Using SevenNet with SevenNet-0, we locate the biaxial strain in the (001) plane at which Ni7Pd (Pmmm) reaches a volume per atom of 11.462 Å³ to within 0.020 Å³. The available settings are limited to -0.75, 0, +0.75 and +1.5 %.

The first run, at +1.5 %, gives 11.583 Å³. The current value is too high. Since stretching a crystal usually gives it more volume, the next run uses +0.75 % and gives 11.493 Å³. We extend the step to 0 %, since the last change is in the right direction but insufficient. The result is 11.409 Å³. The search ends without a match. The neighbouring settings 0 % and +0.75 % bracket the target of 11.462 Å³, yet both results lie outside the tolerance. +0.75 % comes closest, at 11.493 Å³, and a straight line between the two results crosses the target near +0.47 %.